**Which strain along [100] under uniaxial stress sets the density of FeNi (P4/mmm) to a given value**

The aim is the strain along [100] under uniaxial stress at which FeNi (P4/mmm) has a density of 9.04 g/cm³ (tolerance 0.01 g/cm³). Runs were done with PBEsol in VASP 6.6.1. There are no runs outside -1.5, 0, +1.5 and +3 %, so intermediate settings cannot be checked.

Starting at 0 % gives 8.97 g/cm³. The value so far is too low. Since stretching a crystal usually lowers its density, the next setting to try is −1.5 %, which gives 9.04 g/cm³. The target was 9.04 g/cm³, and this result is within the tolerance, which ends the search.